This section determines the biaxial strain in the (0001) plane at which LaGaO3 (R-3c) has a volume per atom of 12.281 Å³, within 0.030 Å³, using PBEsol in VASP. Only the following settings are available for the runs: 0, +1.2, +2.4 and +3.6 %.

At 0 %, the first run gives 11.702 Å³. So far the value is too low. Since stretching a crystal usually gives it more volume, the next setting lies on the side that corrects this, and +2.4 % gives 12.082 Å³. The last two runs, joined by a straight line, point to about +3.7 %. Taking the nearest setting, +3.6 %, gives 12.278 Å³. Since the result falls within the tolerance of the target, the search ends.